This search uses PBE in CP2K to find the biaxial strain in its plane at which WTeSe (single layer) reaches a minimum direct gap of 1.072 eV within 0.010 eV. Keep in mind that the search is limited to the settings 0, +0.8, +1.6 and +2.4 %, because runs can only be carried out at these.

To start, we try 0 %, which gives 1.279 eV. We started at the edge of the range of settings. That result was too high, which left only the settings on one side as candidates. Of these, +1.6 % came next, with a result of 1.117 eV.

Drawing a straight line through the last two results, we expect the target near +2.04 %. We take the closest setting we can, +2.4 %, and get 1.047 eV. Neither +1.6 % nor +2.4 % gives a result within the tolerance, although the target of 1.072 eV lies between them and they are neighbours among the available settings. We therefore take +2.4 % as the closest, with 1.047 eV. If the result changed linearly between the two, the target would be reached at about +2.11 %.